I want to find the thickness of a film with (10-10) faces at which HgTe (wurtzite) has a minimum direct gap of 0.35 eV, within 0.04 eV. For this, I run PBEsol calculations in VASP 6.6.1. My calculations are restricted to the settings 4, 8, 12 and 15.9 Å, so I cannot evaluate any value in between.

My first calculation is at 8 Å, with a result of 0.66 eV. With the value above the target and only one run done, I probe at 4 Å. The result is 0.97 eV. The last step went the wrong way, so I go to 12 Å, on the other side. It gives 0.37 eV. That meets the target of 0.35 eV within the tolerance, and the search ends after three runs.

I list the complete sequence of runs below, in the order in which I performed them.

\begin{tabular}{lr}
\hline
thickness (Å) & minimum direct gap (eV) \\
\hline
8 & 0.66 \\
4 & 0.97 \\
12 & 0.37 \\
\hline
\end{tabular}